This section searches 12 crystals that contain aluminium for one with a band gap of 1.67 eV, within 0.20 eV, calculating one candidate at a time with rSCAN in GPAW. With PBE, the crystal structures had been relaxed prior to the calculations reported here.

Already available for all candidates is the mean atomic mass, listed here.

```
candidate,structure,mean atomic mass (u)
AlGa5N6,Cm,38.30
AlAs,zinc blende,50.95
AlGa3Sb4,P3m1,90.40
AlGa6InN8,P-42m,42.01
MgZnAl4O8,F-43m,23.26
TiAlCo2,Heusler,48.18
AlGaO3,R-3,28.94
AlBi3O6,R3,74.99
AlTlBi2,P4/mmm,162.33
Al5GaP6,Cm,32.54
AlGa2Sb3,Cm,88.62
Al3Ga2As2P3,Cm,46.32
```

In earlier results for crystals that contain aluminium, those with a higher mean atomic mass were mostly the ones with a smaller band gap. This is used to pick the next candidate.

1. Starting with AlGa6InN8, the calculation gives 1.89 eV.
2. With the value above the target, TiAlCo2 is tried next for its higher mean atomic mass of 48.18 u. The result is 0.00 eV.
3. With the value below the target, Al3Ga2As2P3 is tried next for its lower mean atomic mass of 46.32 u. The result is 1.68 eV.

This is the crystal that was looked for, and the search ends here.